Calculations with PBE, performed in VASP 6.6.1, are used to determine the pressure at which Mg7ZnO8 (P2/m) attains a lattice parameter c of 9.96 Å, to within 0.01 Å. The set of settings at which calculations were possible is limited to 0, 1.5, 3 and 4.5 GPa.

The search begins at 4.5 GPa, where the value obtained is 9.89 Å. Given that the present result is too low, and given that pressure usually shortens the lattice parameters, the appropriate next setting is 1.5 GPa. It gives 9.95 Å. Since this agrees with the target of 9.96 Å to within the tolerance, the search concludes after two runs.